Finding the thickness of a film with (101) faces that gives Al2Cu (I4/mcm) a wanted work function

For Al2Cu (I4/mcm), we look for the thickness of a film with (101) faces that brings the work function to 4.341 eV, within 0.004 eV. Each setting is calculated with vdW-DF-cx, using SIESTA. Structural relaxation was done first, with PBEsol, and the calculations here were run on the resulting structures. The available settings are 3.8, 5.6, 7.5 and 9.4 Å. Runs at other values are not possible.

At 3.8 Å the result is 4.320 eV.

Next run: 5.6 Å, which gives 4.340 eV. It was chosen because the first run used a setting at one end of the range and gave too low a value, so all remaining candidates lie on one side.

The result falls within the tolerance. No further runs are needed.